You wanted to know which of the 14 crystals that contain nickel has a density of 16.2 g/cm³, within 0.2 g/cm³. Since the density has to be calculated for one candidate at a time, I ran them one after another with PBE in VASP 6.6.1.

Below is a table of the candidates with their mean atomic mass, known in advance.

| candidate | mean atomic mass (u) |
|---|---|
| Ni3PtSi8 (P4/mmm) | 49.7 |
| BeAl2Ni3 (P-3m1) | 39.8 |
| ZrNiPtSi2 (I-4m2) | 80.2 |
| LiMnFeNi (Pmmm) | 44.1 |
| NiCuAgSn (F-43m) | 87.2 |
| Fe2Co3Ni3 (P-4m2) | 58.1 |
| Al2GaNi2Pt (Cmmm) | 72.7 |
| NiIr (Imma) | 125.5 |
| InNi6Sn (P4/mmm) | 73.2 |
| Al6Co2Ni (P-3m1) | 37.6 |
| InNi4Sb (P-6m2) | 78.6 |
| VNiMo2Si2 (Pmma) | 59.6 |
| Zn2NiTe3 (Imm2) | 95.4 |
| Ti2Ni2P3F3 (R3) | 36.3 |

Among crystals that contain nickel, a higher mean atomic mass has mostly gone with a higher density in earlier results, which helped decide which candidate to try.

1. The first candidate was ZrNiPtSi2, with a density of 8.8 g/cm³.
2. Since the result was below the target, I moved to NiIr, with a higher mean atomic mass of 125.5 u, and got 16.2 g/cm³.

That matches 16.2 g/cm³, so this crystal is the one the search was after.